Finding a crystal with a set electron affinity among films that contain iodine

Our task is to find, among 11 films that contain iodine, a crystal whose electron affinity is 3.1 eV, within 0.1 eV. Each candidate is calculated in turn with PBE, using GPAW 26.7.0. The crystal structures used here had been relaxed beforehand with PBEsol. The band gap of each candidate is known from earlier calculations and is listed below.

| candidate | crystal structure | film | band gap (eV) |
|---|---|---|---|
| PtI2(110) | P2_1/c | 10.3 Å | 0.60 |
| Li3Cu2I5(001) | – | 15 Å, Cu at the surface | 0.43 |
| Zn2AsI(11-20) | P3m1 | 8.3 Å | 1.62 |
| Zn2PI(11-20) | R3m | 4.0 Å | 2.67 |
| BiSI(010) | Pnma | 8.3 Å | 1.92 |
| CsI(110) | CsCl type | 15.9 Å | 3.52 |
| Ca2IN(11-20) | R-3m | 7.5 Å | 1.35 |
| Ag2IBr(11-20) | R3m | 6.7 Å | 1.95 |
| Li3Ag2I5(001) | – | 15 Å, Ag at the surface | 1.03 |
| AgAuI2(11-20) | R3m | 4.6 Å | 1.59 |
| Na2Li3I5(001) | – | 15 Å, Na at the surface | 4.12 |

To choose the next candidate, we use a trend seen in earlier results for films that contain iodine: where the band gap is larger, the electron affinity is mostly smaller.

The first candidate is PtI2(110), and its electron affinity comes out as 4.7 eV. This is too high, so we turn to a crystal with a larger band gap: Zn2PI(11-20), whose band gap is 2.67 eV. It gives 3.2 eV. This crystal meets the requirement, which completes the search.